At which biaxial strain in the (100) plane does the density of TaNb5N6 (Pmm2) reach 9.18 g/cm³, within 0.01 g/cm³? PET-OMat-S calculations in UPET are used to find out. Runs are available only at -1, -0.5, 0, +0.5 and +1 %.

Run 1 at 0 %: 9.11 g/cm³. The current value is too low, and stretching a crystal usually lowers its density. This points to -1 % as the next setting. It gives 9.24 g/cm³. A straight line through the last two runs reaches the target at about -0.54 %. The nearest available setting, -0.5 %, gives 9.17 g/cm³. This meets the target of 9.18 g/cm³ within the allowed deviation. No further runs are needed.